We search 11 crystals of two elements for a minimum direct gap of 0.99 eV. The tolerance is 0.10 eV. Candidates are calculated one after the other with LDA in FLEUR. The crystal structures were relaxed with rVV10 beforehand.

The table lists the mean atomic mass of each candidate, which is already known.

| candidate | structure | mean atomic mass (u) |
|---|---|---|
| WO2 | P6_3/mmc | 71.95 |
| MoSe2 | R3m | 84.63 |
| GeSe2 | I-42d | 76.86 |
| AlN | zinc blende | 20.49 |
| GeTe | rock salt | 100.11 |
| MoSe2 | P6_3/mmc | 84.63 |
| GeSe | Pnma | 75.80 |
| MoTe2 | P6_3/mmc | 117.05 |
| WTe2 | R3m | 146.35 |
| BP | zinc blende | 20.89 |
| WS2 | P6_3/mmc | 82.65 |

For crystals of two elements, mean atomic mass and minimum direct gap mostly move in opposite directions in earlier results. A higher mean atomic mass therefore suggests a smaller minimum direct gap.

A first calculation, for AlN, gives 3.94 eV.

Too high, so a crystal with a higher mean atomic mass is tried: MoTe2, at 117.05 u, which gives 0.93 eV.

This crystal matches the target of 0.99 eV. No further candidates are needed.